Which of 8 silver-doped crystals has a substitution energy of 1.8 eV, within 0.2 eV? To find out, the substitution energy is calculated with r2SCAN in the unnamed plane-wave code for one candidate at a time. The table that follows lists the distance to the site's neighbours of each candidate, taken from earlier calculations.

| candidate | crystal structure | defect | mean distance to neighbours (Å) |
|---|---|---|---|
| FeCo | CsCl type | Ag-doped, cell of 32 atoms | 2.56 |
| BaPtSi3 | I4mm | Ag-doped, cell of 25 atoms | 2.65 |
| MoN | P6_3mc | Ag-doped, cell of 32 atoms | 2.32 |
| ZrN | rock salt | Ag-doped, cell of 54 atoms | 2.42 |
| CuPt | R-3m | Ag-doped, cell of 32 atoms | 2.70 |
| CaCdC2O6 | R-3 | Ag-doped, cell of 40 atoms | 2.34 |
| MgZn2O3 | P3m1 | Ag-doped, cell of 48 atoms | 2.20 |
| Ge3SnTe3Se | Pm | Ag-doped, cell of 32 atoms | 3.09 |

Previous results for silver-doped crystals indicate that a larger distance to the site's neighbours mostly comes with a lower substitution energy. Candidates are chosen with this in mind. We begin with Ag-doped CuPt, which gives 0.8 eV. Below the target as it is, this result calls for a crystal with a smaller distance to the site's neighbours. The choice falls on Ag-doped FeCo, with 2.56 Å, which gives 1.8 eV. This crystal is the one sought, and the search ends after two runs.